Finding the biaxial strain in the (0001) plane that gives Zn4CdTeS4 (R3m) a chosen in-plane stress

The aim is to find the biaxial strain in the (0001) plane at which Zn4CdTeS4 (R3m) has an in-plane stress of −1.983 GPa, within 0.300 GPa. The runs were made with PET-OMAD-S in UPET. Only the settings -2, -1, +1 and +2 % are available for runs.

The first run, at −1 %, gives −1.187 GPa. It is known that more stretching needs more tensile stress. As the value obtained so far is too high, the search moves to −2 %, and the result there is −2.505 GPa. Neither of the adjacent settings −2 % and −1 % gives a result within the tolerance, although the target of −1.983 GPa lies between them. The nearer one is −2 %, with −2.505 GPa. If the result varied linearly between them, the target would be reached at about −1.6 %.